The share of Zn replaced by Cd is sought at which LiZnAs (half-Heusler) has a Debye temperature of 384 K, within 4 K, using calculations with PBEsol in VASP. No settings other than 0, 25, 50, 75 and 100 % were accessible to the calculations.

The initial run at 25 % yields 360 K. The value is too low, but one run cannot show the direction. A second run at 50 % gives 337 K. The direction was wrong, so 0 %, on the other side, is tried next. It gives 387 K. This falls within the tolerance, which concludes the search. An interpolation between the runs places exactly 384 K at about 2.8 %.